The aim is to establish the biaxial strain in the (001) plane for which the strain normal to the plane of ZrTiO4 (I-4m2) lies within 0.2 % of 2.0 %. To this end, runs at several settings were made with PET-OMAD-S in UPET. The available settings are restricted to -1.6, -0.8, +0.8 and +1.6 %, and no intermediate values can be computed.

A first calculation at -0.8 % yields 1.1 %.

The next run uses -1.6 % and gives 2.1 %. This setting was chosen because the value so far was too low, and a crystal that is stretched in a plane usually gets thinner across it.

This result agrees with the target of 2.0 % within the tolerance, and the search ends after two runs.

Exactly 2.0 % would, on interpolation between the runs, correspond to a setting of about -1.520 %.